## Search among films with (001) faces for a given electron affinity

Target: an electron affinity of 4.56 eV within 0.10 eV. Candidates: 10 films with (001) faces. Calculations: PBE+D3(BJ), CP2K 2026.2, one at a time. The crystal structures were relaxed beforehand with PBEsol.

Band gap of the candidates, from earlier calculations:

```
candidate     crystal structure                     film  band gap (eV)
Cd2P3I(001)                C2/c                    7.4 Å           0.24
Ge3Sn(001)                 C2/m          7.2 Å, H-capped           1.07
KSbO2(001)                 C2/c                   11.5 Å           1.85
Sr4H7Br(001)                  –  14 Å, Br at the surface           3.27
Sr4H7F(001)                   –   14 Å, F at the surface           3.14
Sr4H7Cl(001)                  –  14 Å, Cl at the surface           3.25
LuGaO3(001)                C2/m                   11.9 Å           1.68
LiAgF4(001)              P2_1/c                    4.0 Å           1.68
SiGeO4(001)                P2_1                   21.1 Å           2.86
Al2O3(001)                 C2/m                   10.9 Å           2.82
```

Trend for films with (001) faces from earlier results: larger band gap, mostly smaller electron affinity. The candidates are chosen accordingly.

Run 1, Al2O3(001): 3.96 eV.

The result falls short of the target. Next: KSbO2(001), whose band gap is smaller (1.85 eV). Result: 2.55 eV.

With KSbO2(001), the result moved away from the target. The rule of thumb fails here, so band gap is not the only factor. The search continues. Since the last result is too low, the next candidate has a smaller band gap: Cd2P3I(001), at 0.24 eV, giving 4.52 eV.

This crystal is the one sought, and the search ends.